**Screening crystals of two elements for a target Debye temperature**

Problem: find a crystal among 10 crystals of two elements with a Debye temperature of 481.09 K, within 10.00 K. Method: calculate the Debye temperature with PET-OMat-S in UPET, candidate by candidate. The table below lists the volume per atom of every candidate, taken from earlier calculations.

```
candidate            volume per atom (Å³)
CoSn (CsCl type)                     15.7
Ga4Au (Ccce)                         19.3
MnCo2 (cubic Laves)                  12.3
ZnTe (wurtzite)                      29.6
GdZn (CsCl type)                     23.5
CuSn2 (fluorite)                     22.9
MnFe3 (Pmm2)                         10.2
Si7Sn5 (Cm)                          26.3
WSi (WC type)                        14.9
Ag2O (CdI2 type)                     14.7
```

In crystals of two elements, as earlier results show, the Debye temperature is mostly lower where the volume per atom is larger. This points to which candidate to take.

1. We begin with MnFe3. Its Debye temperature comes out as 593.62 K.
2. This is too high, so the next candidate should have a larger volume per atom: WSi, with 14.9 Å³. It gives 347.67 K.
3. A straight line through the last two results puts the target at a volume per atom of about 12.4 Å³. Among the remaining candidates, MnCo2 comes nearest, with 12.3 Å³, and gives 372.84 K.

To summarize the outcome: the wanted crystal should have a volume per atom between 10.2 Å³ and 12.3 Å³, judging by the results and by the rule used throughout. None of the untried candidates lies there, so the search stops without a match. For reference, the closest value is 372.84 K, found for MnCo2.